Formation energy across crystals that contain magnesium: searching for a target value

The question is which of 9 crystals that contain magnesium has a formation energy of -2.4713 eV/atom, within 0.0800 eV/atom. The formation energy is calculated with revTPSS in VASP 6.6.1, one candidate at a time. The table below gives the known mean atomic mass of each candidate.

| candidate | mean atomic mass (u) |
|---|---|
| KMgBi (P4/nmm) | 90.8 |
| MgF2 (fluorite) | 20.8 |
| MgSe (wurtzite) | 51.6 |
| Mg3SeO2 (P-3m1) | 30.6 |
| Mg3SO2 (P-3m1) | 22.8 |
| Mg4ZrSi2SnN8 (P1) | 29.7 |
| CsMgBi (P4/nmm) | 122.1 |
| MgSe (zinc blende) | 51.6 |
| MgNi3Si (Pm-3m) | 45.7 |

A rule of thumb from earlier work on crystals that contain magnesium: where the mean atomic mass is higher, the formation energy is mostly higher. This guides the choice here.

For MgF2, the first one tried, the formation energy is -3.3914 eV/atom.

The result is below the target, so I moved to a crystal with a higher mean atomic mass, namely MgSe (wurtzite) (51.6 u). That gives -1.3226 eV/atom.

The linear estimate through the last two runs is a mean atomic mass near 34.5 u. The best match left is Mg3SeO2, with 30.6 u, giving -1.9988 eV/atom.

The result is above the target, so I moved to a crystal with a lower mean atomic mass, namely Mg3SO2 (22.8 u). That gives -2.1709 eV/atom.

The search stops here with nothing found. Based on the runs so far and the rule used to pick candidates, the mean atomic mass of the crystal we are looking for has to be between 20.8 u and 22.8 u. Of the candidates not yet tried, none lands inside that window. For reference, the best we saw was -2.1709 eV/atom for Mg3SO2.